Setting the maximum zone-centre phonon frequency without LO shift of TaB2 (P6/mmm) through the shear strain between [1-100] and [0001]

The question here is at which shear strain between [1-100] and [0001] the maximum zone-centre phonon frequency without LO shift of TaB2 (P6/mmm) reaches 817.64 cm⁻¹, within 0.10 cm⁻¹. I answered it with PBEsol calculations in GPAW. Keep in mind that we can run it at 0, +1.8, +3.6 and +5.4 %, and at no other setting.

The first run, at 0 %, gave 817.39 cm⁻¹. Next comes +3.6 %, with a result of 820.57 cm⁻¹. The reason for this choice is that the first run, at an end of the available settings, gave a value that was too low, which leaves only one side open.

Between 0 % and +3.6 % the result passes the target, so +1.8 % was next. It came out at 817.65 cm⁻¹. This result is close enough to 817.64 cm⁻¹, so no further runs are needed. The search took three runs in total. An interpolation between the runs suggests that exactly 817.64 cm⁻¹ would be reached near +1.73 %.

The runs described so far are listed below in the order they were made.

| strain (%) | max. phonon at Γ, no LO shift (cm⁻¹) |
|---|---|
| 0 | 817.39 |
| 3.6 | 820.57 |
| 1.8 | 817.65 |